At what strain along [0001] under uniaxial stress does the density of Al2Ga (CdI2 type) come to 4.121 g/cm³ within 0.007 g/cm³? I determined this with r2SCAN calculations in GPAW. The available runs cover -1.5, 0, +1.5 and +3 % and nothing in between.

Starting at -1.5 %, I obtain 4.204 g/cm³. With the value too high, I used what is known from physics: stretching a crystal usually lowers its density. That pointed me to 0 %, and the run gave 4.179 g/cm³. The linear estimate from the last two points is +3.5 %. I take +3 % as the nearest available setting. It gives 4.105 g/cm³. The target sits between the values at 0 % and +3 %. At +1.5 %, in between, I get 4.139 g/cm³. I found no setting that works. +1.5 % and +3 % are neighbouring settings, and the target of 4.121 g/cm³ lies between their results, but neither result is within the tolerance. The closer one is +3 %, at 4.105 g/cm³. A straight line between the two results reaches the target at about +2.3 %.

For reference, here are all the runs from this entry, in the order they were made.

\begin{tabular}{lr}
\hline
strain (\%) & density (g/cm³) \\
\hline
-1.5 & 4.204 \\
0 & 4.179 \\
3 & 4.105 \\
1.5 & 4.139 \\
\hline
\end{tabular}